The pressure is sought at which AlGa3O6 (Cm) has a volume per atom of 11.012 Å³ (tolerance 0.040 Å³). Runs are done with GFN1-xTB in tblite. The available settings are limited to 0, 2, 4 and 8 GPa, and no runs are possible in between.

Starting at 0 GPa, the result is 11.110 Å³. Status: the value is too high. It is known that pressure lowers the volume per atom. Setting 2 GPa lies on the side this indicates, and its result is 10.929 Å³. The target of 11.012 Å³ lies between the results for 0 GPa and 2 GPa, which are neighbouring settings, but neither result falls within tolerance. The closest is 2 GPa, at 10.929 Å³. Linear interpolation between the two reaches the target at about 1.1 GPa. The search ends without a matching setting.